The task is to find, among 14 crystals that contain sulfur, a crystal with a maximum zone-centre phonon frequency without LO shift of 489 cm⁻¹, to within 20 cm⁻¹, calculating one candidate at a time with PBEsol in GPAW. From earlier calculations we already know the volume per atom of each candidate, which is listed here:

| candidate | volume per atom (Å³) |
|---|---|
| GaInS3 (Cc) | 23.784 |
| Ta2S5 (Pbam) | 25.592 |
| MgScS2I (I-4m2) | 26.242 |
| YNbSN2 (P-6m2) | 14.467 |
| Ge3TeSeS (P3m1) | 22.229 |
| Sn2TeS (P4/mmm) | 27.539 |
| PbSnS2 (P4/mmm) | 24.654 |
| BaS (rock salt) | 31.993 |
| Li3PS4 (I-42m) | 19.388 |
| LiInSeS (I2_12_12_1) | 24.111 |
| SrGeS3 (cubic perovskite) | 21.518 |
| LiGaS2 (P3m1) | 20.038 |
| VBS4 (I-4) | 19.313 |
| Ge2TeS (R3m) | 22.406 |

Earlier results for crystals that contain sulfur show that a larger volume per atom mostly goes with a lower maximum zone-centre phonon frequency without LO shift, and we use that to pick the next candidate.

Our first pick is Ge3TeSeS. It comes out at 217 cm⁻¹. The value is too low. The next choice is therefore YNbSN2, which has a smaller volume per atom of 14.467 Å³, and its result is 796 cm⁻¹. Following a straight line through the last two results lands at a volume per atom near 18.583 Å³. VBS4, at 19.313 Å³, is the nearest remaining match, and it gives 578 cm⁻¹. A straight line through the last two results puts the target at a volume per atom of about 21.291 Å³. Among the candidates left, SrGeS3 comes nearest with 21.518 Å³, and it gives 286 cm⁻¹. The linear estimate from the last two results is a volume per atom of about 19.985 Å³. Of those left, LiGaS2 is nearest, with 20.038 Å³, and it comes out at 472 cm⁻¹. That matches the target of 489 cm⁻¹, so this is the crystal the search was after.